**Screening crystals that contain arsenic by band gap**

Goal: among 9 crystals that contain arsenic, find one with a band gap of 0.85 eV, within 0.04 eV. Band gap is calculated one candidate at a time with optB88-vdW in SIESTA.

Known mean atomic mass for each candidate:

| candidate | structure | mean atomic mass (u) |
|---|---|---|
| Ge2SbAsTe5 | P3m1 | 108.88 |
| KMg2AsS | I-4m2 | 38.94 |
| Ga2SbAs | P-4m2 | 84.03 |
| La2GaPd2As | Imm2 | 105.88 |
| RbKMg4As2S2 | C222 | 43.58 |
| InAs | zinc blende | 94.87 |
| Ga2AsP | P-4m2 | 61.34 |
| CdAgAsS3 | Cc | 65.23 |
| TaNbAs2 | Imm2 | 105.92 |

Earlier results for crystals that contain arsenic show that a higher mean atomic mass mostly comes with a smaller band gap. This guides the choice of candidate.

Starting with InAs, the band gap comes out as 0.00 eV. This lies below the target. A crystal with a lower mean atomic mass is tried next: RbKMg4As2S2, at 43.58 u. The result is 1.05 eV. From a linear estimate, the target lies at a mean atomic mass of about 53.35 u. Ga2AsP has 61.34 u and yields 0.62 eV. After three runs, the search stops here. The trend in the results and the search rule place the wanted mean atomic mass between 43.58 u and 61.34 u, and no untried crystal has a value there. The nearest was RbKMg4As2S2's, at 1.05 eV.